## Selecting a crystal by formation energy from crystals that contain scandium

Which of 8 crystals that contain scandium comes to a formation energy of -0.5156 eV/atom, within 0.0800 eV/atom? Calculations with PBEsol in SIESTA, made one candidate at a time, answer this.

Earlier calculations provide the following values of the mean nearest-neighbour distance for the candidates.

| candidate | structure | mean nearest-neighbour distance (Å) |
|---|---|---|
| ScN | P6_3/mmc | 2.14 |
| ScPO4 | Cmmm | 1.77 |
| LuScPCl | R3m | 2.62 |
| LiScSn | half-Heusler | 2.72 |
| ScN | zinc blende | 2.10 |
| ScNi | CsCl type | 2.69 |
| MgScNO | P4/mmm | 2.19 |
| ScAl2RuO6 | R3 | 1.91 |

Earlier results for crystals that contain scandium show that those with a larger mean nearest-neighbour distance mostly have a higher formation energy, and I used this to guide the choice.

A first calculation for ScAl2RuO6 gave -2.5803 eV/atom. As the result was below the target, the next candidate needed a larger mean nearest-neighbour distance. LiScSn, with 2.72 Å, gave -0.3756 eV/atom. A straight line through the last two results put the target at a mean nearest-neighbour distance of about 2.67 Å. Of the remaining candidates, ScNi came nearest (2.69 Å) and gave -0.4687 eV/atom. Its value matches the target of -0.5156 eV/atom within the tolerance, so this is the crystal I was looking for.